Search over biaxial strain in the (0001) plane for a target Fermi velocity of ZrTe2 (CdI2 type)

The aim is to find the biaxial strain in the (0001) plane at which ZrTe2 (CdI2 type) has a Fermi velocity of 5.56 ×10⁵ m/s to within 0.03 ×10⁵ m/s. Each run is a PBE+D3(BJ) calculation in VASP 6.6.1. Runs are restricted to -0.75, 0, +0.75 and +1.5 %, with no intermediate settings possible.

We start at 0 % and obtain 5.36 ×10⁵ m/s.

With the value too low and only one point so far, the next calculation is placed at -0.75 %, which yields 5.54 ×10⁵ m/s. The tolerance is met, and the search concludes.